Choosing the share of Sb replaced by As at which ScSb (rock salt) attains a required volume per atom

For ScSb (rock salt), which share of Sb replaced by As gives a volume per atom of 19.746 Å³, within 0.200 Å³? We answer this with calculations in UPET, using PET-OMAD-S. A run may be requested at 0, 25, 50, 75 and 100 %, but not at any other setting.

At 25 %, the starting point, the result is 23.364 Å³. The result exceeds the target, but it does not tell us which way to go. A second run at 0 % gives 24.422 Å³. The last step went the wrong way, so the next run is at 75 %, on the other side. It gives 21.084 Å³. The direction was right, but the step fell short, so we continue to 100 %. The result is 19.814 Å³. The value lies inside the tolerance, so the search finishes with four runs.